### Setting the density of MnAu (C2/m) through the biaxial strain in the (100) plane

This section describes how I searched for the biaxial strain in the (100) plane at which the density of MnAu (C2/m) equals 13.527 g/cm³ within 0.010 g/cm³, with calculations at the PBEsol level in SIESTA 5.4.2. Only -1.5, -1, -0.5 and 0 % can be used as settings.

A first run at 0 % results in 13.427 g/cm³. The value so far is too low. Since stretching a crystal usually lowers its density, I moved to -0.5 %, which gave 13.524 g/cm³. That is close enough to the target of 13.527 g/cm³, and no further runs were needed.